Using MACE-MPA-0 in MACE 0.3.16, we calculate the longitudinal speed of sound of 11 crystals of space group P6_3/mmc that contain carbon one by one until a value of 7.91 km/s, within 0.10 km/s, turns up.

The candidates and their volume per atom, as found in earlier calculations, are these:

| candidate | volume per atom (Å³) |
|---|---|
| Ta3RuC2 | 12.97 |
| Zr2SeC | 16.64 |
| NbMnC2 | 9.85 |
| Hf4Al3C6 | 12.08 |
| Zr4AlC3 | 15.27 |
| LiGaC | 12.88 |
| Ti2RuC | 12.67 |
| Hf2RuC | 15.17 |
| Zr2RuC | 15.70 |
| C | 5.76 |
| Ti3AlC2 | 12.69 |

Earlier results for crystals of space group P6_3/mmc that contain carbon point to a trend. A larger volume per atom mostly comes with a lower longitudinal speed of sound, so we pick candidates accordingly.

1. Candidate one: Ti2RuC. Result: 6.01 km/s.
2. The result is below the target, which points to a crystal with a smaller volume per atom. For NbMnC2, with a volume per atom of 9.85 Å³, the value obtained is 7.87 km/s.

This is the crystal we were looking for, so the search ends here.